# Candidates among crystals that contain copper for a required band gap

The question is which of 12 crystals that contain copper has a band gap of 1.679 eV, within 0.100 eV. Candidates were calculated one after another with HSE06 using VASP 6.6.1. Prior to these calculations, the structures were relaxed with r2SCAN+D3(BJ).

The candidates are listed below together with their known mean atomic mass.

```
candidate,structure,mean atomic mass (u)
CuH4C5SN3,P2_1,14
CuGeH12N2O6,P-1,12
CuI2,P4_2/nmc,106
CuI,P3m1,95
CuBiSeCl2,Cmcm,84
NbCuSe2O7,Cmcm,39
CuPbH12N2O6,P-1,18
CuI,wurtzite,95
CuBiTeCl2,Cmcm,94
CuI,P-3m1,95
CuSnH12N2O6,P-1,14
CuTe2I,P2_1/c,111
```

In the search, use was made of the tendency, seen in earlier results for crystals that contain copper, of a higher mean atomic mass to go mostly with a smaller band gap.

A value of 3.016 eV was obtained for the first candidate, CuPbH12N2O6.

As the value exceeded the target, CuBiSeCl2, whose mean atomic mass is higher at 84 u, was calculated next and gave 1.700 eV.

The result matches the target of 1.679 eV, and the search among the crystals was ended.